# Selecting titanium-doped crystals that contain carbon by their substitution energy

Among 8 titanium-doped crystals that contain carbon, we searched for one with a substitution energy of 0.369 eV to within 0.050 eV. Each candidate was calculated in turn with PET-OMat-S as implemented in UPET.

The distance to the site's neighbours of each candidate is known from earlier calculations and is listed below.

```
candidate  crystal structure                      defect  mean distance to neighbours (Å)
ZrWC                    P3m1  Ti-doped, cell of 27 atoms                           2.1714
TaNbC2                 P-6m2  Ti-doped, cell of 32 atoms                           2.1350
VC                 rock salt  Ti-doped, cell of 32 atoms                           2.1087
ZrHfC2                P4/mmm  Ti-doped, cell of 32 atoms                           2.2796
Zr2HfCN2                I4mm  Ti-doped, cell of 30 atoms                           2.2851
Zr4WC5                  R-3m  Ti-doped, cell of 40 atoms                           2.2575
Zr2TaC2N              I4/mmm  Ti-doped, cell of 30 atoms                           2.2551
ZrHfC                 Pmn2_1  Ti-doped, cell of 24 atoms                           2.1929
```

For titanium-doped crystals that contain carbon, earlier results indicate that the substitution energy is mostly higher where the distance to the site's neighbours is larger. The choice of candidates follows this trend.

The first candidate was Ti-doped TaNbC2, with a substitution energy of -0.760 eV. The last result fell short of the target. We therefore moved to a larger distance to the site's neighbours and calculated Ti-doped Zr2HfCN2 (2.2851 Å), obtaining 0.502 eV. A linear estimate from the last two results places the target near a distance to the site's neighbours of 2.2693 Å. The closest remaining candidate is Ti-doped ZrHfC2 (2.2796 Å), which gave 0.452 eV. The value was too high. The next candidate, Ti-doped Zr4WC5, has a smaller distance to the site's neighbours of 2.2575 Å, and it gave 0.276 eV. After four runs, no candidate met the search criterion. The values obtained, together with the selection rule, place the distance to the site's neighbours of the sought crystal between 2.2575 Å and 2.2796 Å. No remaining untested crystal has a distance to the site's neighbours in that range. The nearest value, 0.452 eV, was obtained for Ti-doped ZrHfC2.